This search looked for a crystal among 9 crystals that contain phosphorus with an estimated Vickers hardness of 5.3 GPa, within 0.1 GPa. The estimated Vickers hardness was computed one candidate at a time, with PBE+D3(BJ) in CP2K.

For each candidate, the formation energy was known from earlier calculations. The values were as follows.

```
candidate	structure	formation energy (eV/atom)
In4SbP3	P-43m	-0.10
Al4As3P	P-4m2	-0.48
Al4AsP3	Amm2	-0.56
Al3Ga3Sb3AsP2	P31m	-0.24
Al3AsP2	P3m1	-0.56
Ga4As3P	P-43m	-0.34
InP	zinc blende	-0.23
GaP	zinc blende	-0.45
Al4AsP3	R3m	-0.56
```

For crystals that contain phosphorus, earlier results had shown that a higher formation energy mostly went with a lower estimated Vickers hardness. The next candidate was chosen with this in mind. First, Al4AsP3 (R3m) was calculated, giving an estimated Vickers hardness of 7.1 GPa. Because the result was too high, the search turned to a higher formation energy. Al3Ga3Sb3AsP2, with a formation energy of −0.24 eV/atom, gave 5.6 GPa. From a straight line through the last two results, the target corresponded to a formation energy of about −0.18 eV/atom. Among the candidates left, InP was nearest at −0.23 eV/atom. Its result was 4.7 GPa. After three runs, the search ended without a match. Based on the results so far and the rule that guided the search, the wanted crystal should have had a formation energy between −0.24 eV/atom and −0.23 eV/atom, but none of the untried candidates fell in that range. The closest result was that of Al3Ga3Sb3AsP2, at 5.6 GPa.